Here's a search through 14 crystals that contain germanium for a band gap of 3.08 eV (tolerance 0.10 eV). Each band gap is a PBEsol+D3(BJ) calculation in GPAW, done one candidate at a time. The crystal structures were relaxed beforehand with a different method, PBEsol.

The table lists the mean atomic mass of each candidate, which was known beforehand:

```
candidate	mean atomic mass (u)
Li2GeO3 (Cmc2_1)	22.42
Ge3SnO8 (P2)	38.72
GeSnSe2S2 (C2)	68.90
SiGe4Sn3 (P3m1)	84.34
SiGeO4 (P2_12_12)	27.45
Si3Ge3N8 (R3)	29.59
Zn2Cu4GeSnSe8 (C2)	75.50
MgGeSeC (R3m)	46.98
ZnGeN2 (Pna2_1)	41.51
SiGeO4 (P-42_1m)	27.45
Cd2GeSnP4 (I-4)	67.51
BaGeO3 (cubic perovskite)	51.59
Si5Ge3Sn4 (Cm)	69.43
SnGeSiC (Pmm2)	57.86
```

What helps here is that, in earlier results for crystals that contain germanium, a higher mean atomic mass has mostly come with a smaller band gap. So the mean atomic mass can guide which one to check. First up: Cd2GeSnP4, with a band gap of 0.59 eV. That's below the target. Next is Si3Ge3N8, whose mean atomic mass is lower at 29.59 u, and it gives 3.09 eV. This one meets the target of 3.08 eV, so the search ends here after two runs.